**Finding the share of In replaced by Al at which InAs (wurtzite) reaches a target mean nearest-neighbour distance**

At which share of In replaced by Al does the mean nearest-neighbour distance of InAs (wurtzite) come to 2.5098 Å, within 0.0070 Å? This question is answered here with PET-OMat-S calculations in UPET 0.3.1. Only the settings 0, 33.3, 66.7, 83.3 and 100 % were available for the runs.

Starting at 83.3 %, the calculation returns 2.4935 Å. Since the value is too low and a single run cannot tell which direction to move in, a second run at 66.7 % was needed, and it gives 2.5109 Å. This value is sufficiently close to the target, and so no further runs were needed.